Locating the pressure at which SrRuO3 (cubic perovskite) attains a given lattice parameter a

For SrRuO3 (cubic perovskite), the pressure is sought at which the lattice parameter a equals 3.8929 Å to within 0.0030 Å. The calculations employ PBEsol and were run in VASP 6.6.1. The available settings are limited to 0, 2.5, 5, 7.5 and 10 GPa, and calculations at intermediate values are not possible.

The initial run was made at 0 GPa and produced 3.9105 Å.

The value obtained so far is too high. Since pressure usually shortens the lattice parameters, the next run was made at 5 GPa, which gives 3.8785 Å.

A straight line through the last two runs reaches the target at about 2.7 GPa. The nearest available setting is 2.5 GPa, which gave 3.8940 Å.

The result is within the tolerance, so no further runs are required.